For WC (WC type), the goal is a lattice parameter a of 2.886 Å, with a tolerance of 0.001 Å. The setting to vary is the pressure, and each run is a PBEsol calculation in VASP. The available runs cover 0, 4, 8 and 12 GPa and nothing in between.

The first run, at 0 GPa, gives 2.897 Å. So far the result is too high, and pressure usually shortens the lattice parameters. That points the search toward 4 GPa, where the value becomes 2.887 Å. This lies close enough to the target to end the search.